At what strain along [1-100] under uniaxial stress does the density of ScZnInO4 (R3m) come to 5.424 g/cm³, within 0.004 g/cm³? I answered this with PBEsol calculations in VASP 6.6.1. Only a fixed set of settings was available for the calculations, namely -3, -1.5, 0, +1.5 and +3 %, so the answer has to be one of these.

Starting at 0 % gives a value of 5.443 g/cm³. It is known that stretching a crystal usually lowers its density. As the result up to this point was too high, this pointed towards +1.5 %, which gave 5.423 g/cm³. The result is within the tolerance of the target, so the search finished after two runs.